# Searching crystals of space group R3m for a chosen band gap

Which of 12 crystals of space group R3m has a band gap of 5.6 eV, within 0.2 eV? To answer this, we calculate the band gap with HSE06 in VASP, one candidate at a time. These calculations start from structures that had been relaxed with PBEsol, not with the method used for the values themselves. The table below gives the known mean atomic mass of each candidate.

| candidate | mean atomic mass (u) |
|---|---|
| GaInAsP | 72.6 |
| InCdSbS | 95.3 |
| CdPbTeS | 119.8 |
| LuScO3 | 53.6 |
| Hg2TeS | 140.2 |
| LaFeAs2O6 | 44.1 |
| HfSi3O8 | 32.6 |
| AlIn3Sb3P | 96.0 |
| AlFeAs2O6 | 32.9 |
| YAlO3 | 32.8 |
| MgSc2O4 | 25.5 |
| MgS | 28.2 |

The choice is guided by earlier results for crystals of space group R3m. In these, a higher mean atomic mass mostly comes with a smaller band gap.

The first candidate is CdPbTeS, with a band gap of 0.7 eV. Below the target: a lower mean atomic mass is needed, and YAlO3, at 32.8 u, gives 5.6 eV. With this result the search ends: this crystal is the one that was looked for.